# Search among crystals of space group R3m that contain phosphorus for a target Debye temperature

The Debye temperature is calculated with GFN1-xTB in tblite for one candidate at a time, until one of 9 crystals of space group R3m that contain phosphorus gives 259.28 K within 8.00 K. The table below lists the volume per atom of every candidate, as obtained in earlier calculations.

| candidate | volume per atom (Å³) |
|---|---|
| B5As2P3 | 12.40 |
| In4BiAsP2 | 30.21 |
| Al5As2P3 | 21.49 |
| Ga5As2P3 | 23.05 |
| Ga2In3As4P | 25.35 |
| AlIn2As2P5 | 21.96 |
| In5As2P3 | 27.12 |
| Ga7As3P4 | 23.07 |
| Ga3InSbP3 | 24.42 |

For crystals of space group R3m that contain phosphorus, earlier calculations indicate that the Debye temperature is mostly lower where the volume per atom is larger. Candidates are selected with this in mind.

The first candidate is In4BiAsP2, with a Debye temperature of 182.67 K. Since the value is too low, Ga2In3As4P is calculated next for its smaller volume per atom of 25.35 Å³. The result is 203.96 K. The linear estimate based on the last two results is a volume per atom of 12.72 Å³. B5As2P3, with 12.40 Å³, is the closest candidate left, and 820.21 K is obtained. From a straight line through the two latest results, a volume per atom of about 24.19 Å³ is expected. Of the remaining crystals, Ga3InSbP3 (24.42 Å³) is nearest, giving 286.61 K. The search is recorded as unsuccessful after four runs. The volume per atom of the wanted crystal should lie between 24.42 Å³ and 25.35 Å³, as inferred from the results and the rule that guided the search. Among the untried candidates, none has a volume per atom in that range. Of the computed crystals, Ga3InSbP3 came closest, at 286.61 K.